**Tuning the minimum direct gap of Si3Ge3N8 (Cc) by biaxial strain in the (100) plane**

For Si3Ge3N8 (Cc) I look for the biaxial strain in the (100) plane that brings the minimum direct gap to 5.402 eV within 0.005 eV. The runs are GLLB-SC calculations done in GPAW. Before these calculations I relaxed the crystal structures with a different method, PBEsol. I can only run calculations at the following settings: -1.5, -1, -0.5 and 0 %.

The first run, at 0 %, gives 5.302 eV.
I began at an extreme setting, and the value came out too low. That leaves the settings on a single side, and of these I take -1 % next. The result is 5.388 eV.
The change was in the right direction but too small, so I take -1.5 % next and obtain 5.411 eV.
Since the settings -1.5 % and -1 % are adjacent and bracket 5.402 eV without either coming within the tolerance, no setting satisfies the target. I take -1.5 %, with 5.411 eV, as the closest result. Linear interpolation between the two suggests about -1.30 %.